Among 10 crystals that contain scandium, one with a volume per atom of 16.632 Å³, within 0.600 Å³, is to be found. Candidates are calculated one at a time with MACE-MPA-0 in MACE. Listed below is the mean atomic mass of each candidate, known beforehand.

\begin{tabular}{lr}
\hline
candidate & mean atomic mass (u) \\
\hline
ScIrSi3 (I4mm) & 64.29 \\
Sc2CdS4 (spinel) & 47.22 \\
Sc2Ge2Te4Se (Cm) & 91.62 \\
ScVO4 (I4\_1/amd) & 26.65 \\
NaScTa2O6 (Fm-3m) & 52.58 \\
YSc2Sb3 (Immm) & 90.68 \\
Sc2Ga3InN6 (Pm) & 41.50 \\
ScRh (CsCl type) & 73.93 \\
Y3ScB8 (P6/mmm) & 33.18 \\
Sc2AlInN4 (Pmm2) & 35.97 \\
\hline
\end{tabular}

Among crystals that contain scandium, a higher mean atomic mass has mostly gone with a larger volume per atom in earlier results. The choice is guided by this. A first calculation, for Sc2Ga3InN6, gives 10.891 Å³. The result is too low, so a crystal with a higher mean atomic mass is taken next: ScIrSi3, with 64.29 u. It gives 16.235 Å³. The target of 16.632 Å³ is met by this crystal. The search is complete after two runs.